# Setting the in-plane stress of AlGaO3 (R3m) by biaxial strain in the (0001) plane

I ran PBE+D4 in CP2K 2026.2 to find the biaxial strain in the (0001) plane at which AlGaO3 (R3m) reaches an in-plane stress of 4.473 GPa. The tolerance was 1.000 GPa. Any run would have to use one of -2, -1, +1 and +2 %.

I started at +2 %. That gives 8.871 GPa.

Right now the value is too high. Since more stretching needs more tensile stress, I moved to +1 %. The value there is 4.625 GPa. This is close enough to 4.473 GPa. The search ends after two runs.